Mean nearest-neighbour distance of GaAlN2 (P3m1) and the thickness of a film with (11-20) faces required for a given value

This entry determines, by calculations with PBEsol in Quantum ESPRESSO 7.5, the thickness of a film with (11-20) faces that brings the mean nearest-neighbour distance of GaAlN2 (P3m1) to 1.8619 Å within 0.0010 Å. Runs can be performed only at 4.7, 6.3, 7.9 and 9.4 Å.

A first run at 6.3 Å gives 1.8444 Å.

The value falls short of the target. As one run does not reveal the direction, 7.9 Å is tried next, giving 1.8619 Å. That result lies within the tolerance, and the search is complete.